We have 14 crystals that contain rubidium to choose from. We want one with a band gap of 5.4 eV, give or take 0.2 eV. Each candidate is calculated in turn with r2SCAN in GPAW.

Here is the formation energy of each candidate, as found in earlier calculations.

| candidate | structure | formation energy (eV/atom) |
|---|---|---|
| RbK2SbCl6 | Fm-3m | −1.662 |
| RbNaF2 | P4/mmm | −2.734 |
| Rb2GaTlCl6 | P4/mmm | −1.518 |
| Rb2PdC2 | P-3m1 | −0.090 |
| RbK2BiCl6 | Fm-3m | −1.729 |
| Rb2SnAs2 | Ibam | −0.555 |
| Rb6SbPTe8 | Amm2 | −0.794 |
| Rb4TeS | R-3m | −1.202 |
| RbI | rock salt | −1.862 |
| RbTlH2 | P4/mmm | 0.166 |
| Rb2NaScF6 | Fm-3m | −3.587 |
| CsRbMgSe2 | P-4m2 | −1.005 |
| RbO | P6_3/mmc | −1.060 |
| Rb2CO3 | P6_3/mcm | −1.828 |

Earlier results give us a rule of thumb for crystals that contain rubidium. When the formation energy is higher, the band gap is mostly smaller. This guides which candidate we try.

1. First candidate: RbTlH2. Its band gap is 0.7 eV.
2. That is too low. So next we pick a crystal with a lower formation energy: RbI, at −1.862 eV/atom. It gives 4.5 eV.
3. The linear estimate from the last two results is a formation energy of about −2.342 eV/atom. RbNaF2, at −2.734 eV/atom, is the nearest one left. Its result is 5.5 eV.

That is close enough to 5.4 eV. This crystal is the one we wanted.